This search aimed to find the biaxial strain in the (10-10) plane that brings the minimum direct gap of GaIn2N3 (P-3m1) to 1.092 eV, within 0.020 eV. All runs used r2SCAN in VASP 6.6.1. We did not relax the structures again. They had been relaxed earlier with LDA. Only the settings 0, +0.75, +1.5 and +2.25 % were available for the runs.

We started at 0 %, which gave 1.339 eV.

After the first run at the end of the range gave too high a value, the only settings left were on one side of it. We ran +1.5 % next. The result was 1.099 eV. The value was within the tolerance, so we stopped after two runs.